## Locating the strain along [111] under uniaxial stress at which TiN (rock salt) attains a prescribed phonon-limited resistivity at 300 K

This section follows a search for the strain along [111] under uniaxial stress that gives TiN (rock salt) a phonon-limited resistivity at 300 K of 17.54 μΩ cm, within 0.08 μΩ cm, the phonon-limited resistivity at 300 K being calculated with r2SCAN in the unnamed code. Only the settings 0, +0.8, +1.6 and +2.4 % are open to calculation, which means that the value in question has to be located within this fixed set.

Starting at 0 %, one obtains 16.92 μΩ cm. The search began at an end of the available settings, where the result proved too low. With every remaining option on the opposite side, the natural next step was +1.6 %, and it produced 17.71 μΩ cm. The target is now bounded by the results at 0 % and +1.6 %. A run at +0.8 %, which lies between the two, gives 17.30 μΩ cm. With +0.8 % and +1.6 % adjacent among the available settings and their results lying on opposite sides of 17.54 μΩ cm, no setting remains that could satisfy the tolerance. The nearest result, 17.71 μΩ cm, comes from +1.6 %. A linear estimate between the two suggests that the target would be met at about +1.27 %.